**Locating the pressure that gives InTe (rock salt) a chosen mean nearest-neighbour distance**

Calculations with PW91, run in Quantum ESPRESSO, are used to find the pressure at which InTe (rock salt) has a mean nearest-neighbour distance of 3.027 Å to within 0.007 Å. The choice of setting is confined to 0, 2, 4, 6 and 8 GPa.

The first run, at 4 GPa, gives 3.055 Å. Current value: too high. As pressure usually brings the atoms closer together, the search turns to 6 GPa, which returns 3.024 Å. This is within the tolerance, so the search ends. Between the runs, exactly 3.027 Å corresponds to about 5.81 GPa by interpolation.